Selecting from crystals of space group P6_3/mmc by volume per atom

We are given 12 crystals of space group P6_3/mmc. We look for one whose volume per atom equals 46.85 Å³ to within 2.00 Å³. Each candidate is calculated separately with HSE06 in VASP 6.6.1. The mean atomic mass of each candidate is already known. It is listed below.

| candidate | mean atomic mass (u) |
|---|---|
| GaSe | 74 |
| BeS | 21 |
| LiH | 4 |
| SrO | 52 |
| CsI | 130 |
| Si | 28 |
| BaTe | 132 |
| MoS2 | 53 |
| BN | 12 |
| NaH | 12 |
| SrTe | 108 |
| WS2 | 83 |

We can use a trend found in earlier results for crystals of space group P6_3/mmc. In these crystals, the volume per atom is mostly larger where the mean atomic mass is higher. That guides our choice.

A first calculation for GaSe yields a volume per atom of 24.58 Å³. The result falls short of the target. The next candidate should have a higher mean atomic mass. We take CsI, whose mean atomic mass is 130 u, and obtain 73.63 Å³. A linear estimate from the last two results suggests a mean atomic mass of about 99 u. Among those left, SrTe is nearest, at 108 u. Its result is 46.35 Å³. The tolerance is met. We have found the crystal after three runs.